The target is a density of 6.610 g/cm³ for ZrTe2 (CdI2 type), within 0.010 g/cm³. The setting to vary is the biaxial strain in the (0001) plane. Each run uses PBE+D3(BJ) in VASP. We can run the calculation at 0, +0.75, +1.5 and +2.25 % only.

The calculation at 0 % comes first. It gives 6.768 g/cm³. At this point the value is too high. The next setting follows from a known fact: stretching a crystal usually lowers its density. So we take +0.75 %. This gives 6.688 g/cm³. From the last two runs, a straight line puts the target at about +1.48 %. The nearest setting is +1.5 %. There we get 6.612 g/cm³. This meets the target 6.610 g/cm³. No further runs are needed.